A target maximum zone-centre phonon frequency without LO shift among crystals of three elements

The search covers 11 crystals of three elements. Target: a maximum zone-centre phonon frequency without LO shift of 597 cm⁻¹, within 10 cm⁻¹. Each candidate is calculated in turn, with PET-OMat-S in UPET. Earlier calculations supply the mean nearest-neighbour distance for each candidate. The table below gives them.

| candidate | structure | mean nearest-neighbour distance (Å) |
|---|---|---|
| ZrTiN2 | P4/mmm | 2.2214 |
| ZrRu5N6 | P-3m1 | 2.1202 |
| Ta2HgMo | Heusler | 2.8648 |
| Li6LaSc | R-3m | 2.9283 |
| Fe3Ni3Pt | R3m | 2.4950 |
| MnGaCo2 | Heusler | 2.4641 |
| Mg3Te2Se | Immm | 2.8506 |
| AuPdBi8 | C222 | 2.9740 |
| W5MoN6 | P-6m2 | 2.1927 |
| GaSbP2 | P-4m2 | 2.4799 |
| Al2NiAg | C2/m | 2.5571 |

Earlier results cover crystals of three elements. In these, the maximum zone-centre phonon frequency without LO shift is mostly lower where the mean nearest-neighbour distance is larger. The search uses this as a guide. The opening candidate, MnGaCo2, yields 260 cm⁻¹. The result falls short of the target. So the search moves to a smaller mean nearest-neighbour distance, picking ZrRu5N6 (2.1202 Å). The result is 591 cm⁻¹. This is the crystal sought. The search ends.